Selecting among films with (100) faces a crystal with a chosen ionisation energy

In this example we ask which of 15 films with (100) faces has an ionisation energy of 7.21 eV, within 0.10 eV. The ionisation energy is calculated for one candidate at a time, using PBEsol in the unnamed code.

Before we begin, it is helpful to see the band gap of each candidate. The values in the table come from earlier calculations.

```
candidate           crystal structure                     film  band gap (eV)
TiCdCu2S4(100)                  I-42m                   13.6 Å           0.57
Ba2SnPbO6(100)                   I4/m                    5.9 Å           1.12
Zn5Se2S3(100)                      C2                    8.6 Å           1.50
SiGeN2O(100)                     P2_1                    9.6 Å           2.89
Ag2SnSeS2(100)                 Cmc2_1                   12.2 Å           0.85
Mg5Zn10Te9Se6(100)                  –  11 Å, Se at the surface           1.56
Sr2Ca2Bi2O(100)                  Imm2                    9.6 Å           0.27
GaInS2(100)                    Pmn2_1                    9.4 Å           1.27
Al5As2P3(100)                    Imm2                    3.9 Å           2.09
MgGeN2(100)                    Pna2_1                    8.3 Å           1.38
KAgTe(100)                     P4/nmm                   14.2 Å           0.85
Bi2SeO2(100)                   I4/mmm                    7.7 Å           1.42
TaCrO4(100)                    Pmn2_1                    9.1 Å           0.28
Al4GaSb5(100)                    Imm2                    4.3 Å           1.31
ScHfTaO6(100)                  P4_2nm                    4.8 Å           4.03
```

To choose among the candidates, we can draw on earlier results for films with (100) faces. In these, crystals with a larger band gap mostly have a higher ionisation energy.

To begin with, we calculate Ba2SnPbO6(100) and find an ionisation energy of 5.36 eV.

The result falls short of the target. Following the rule of thumb, we move to a larger band gap and calculate Al5As2P3(100), whose band gap is 2.09 eV. The result is 5.90 eV.

The result lies below the target. We therefore turn to SiGeN2O(100), which has a larger band gap of 2.89 eV, and obtain 6.79 eV.

Because this is too low, the next run is for ScHfTaO6(100), a crystal with a larger band gap (4.03 eV). It yields 7.74 eV.

At this point the search has no crystal to propose. With 7.21 eV as the goal, the results so far and the rule we followed indicate a band gap between 2.89 eV and 4.03 eV for the wanted crystal. None of the remaining candidates has a value in that range. For reference, the closest result was that of SiGeN2O(100), at 6.79 eV.